## A search among crystals of space group R3m for a chosen band gap

PW91 calculations in SIESTA, done one candidate at a time, are used to find which of 14 crystals of space group R3m has a band gap within 0.08 eV of 3.19 eV. Before these calculations, all structures were relaxed with a different method, PBEsol.

For all candidates, the mean atomic mass is known in advance:

```
candidate      mean atomic mass (u)
Hf2NiPtSn2                    141.4
Cd5SeS4                        76.9
AlBN2                          16.5
Lu4CoNiPt2Sb4                 141.2
K4ZnAsP                        46.8
NbVPC                          46.7
Zn2Pb2As3P                    100.1
Al4InSb2As3                    69.1
Ag4Sb4Se7S                     94.0
BaSrTi2O6                      41.7
ZrTiC                          50.4
SiGe4SnN8                      39.2
Nb2Co7WMo3                     82.3
AlInP2                         50.9
```

We can use a trend from earlier results for crystals of space group R3m: those with a higher mean atomic mass mostly show a smaller band gap.

Ag4Sb4Se7S is the first candidate. Its result is 0.00 eV.

The result lies below the target, so we pick AlBN2, whose mean atomic mass of 16.5 u is lower. Its result is 3.19 eV.

With this result inside the tolerance, the search stops here, after two runs.